**Target volume per atom for Li2SO4 (P2_1/c): search over strain along [010] under uniaxial stress**

At which strain along [010] under uniaxial stress does the volume per atom of Li2SO4 (P2_1/c) reach 11.638 Å³, within 0.004 Å³? Calculations with r2SCAN in the unnamed code answer this. Runs are possible only at -2.25, -1.5, -0.75 and 0 %.

The search starts at −1.5 % with a result of 11.610 Å³. The current value is too low. Since stretching a crystal usually gives it more volume, the next run uses −0.75 %, which gives 11.640 Å³. The result lies within the tolerance of the target, and the search stops after two runs. An exact value of 11.638 Å³ would lie at about −0.800 %, by interpolation.